**Tuning the density of Cd2Bi2S4IBr (Cm) by changing the biaxial strain in the (001) plane**

In this example, the question is at which biaxial strain in the (001) plane the density of Cd2Bi2S4IBr (Cm) reaches 6.453 g/cm³, within 0.010 g/cm³. To answer it, we run calculations with PET-OMAD-S in UPET. Keep in mind that runs can only be done at the following settings: 0, +1.2, +2.4 and +3.6 %.

At +3.6 %, the first run comes out at 6.196 g/cm³. So far the value is too low. Since stretching a crystal usually lowers its density, the next setting should lie on the side this points to, so we try +1.2 %. It gives 6.372 g/cm³. From the last two runs, a linear estimate puts the target at roughly +0.1 %. We take 0 %, the nearest available setting, and obtain 6.450 g/cm³. That is within the tolerance of the target, so the search is finished.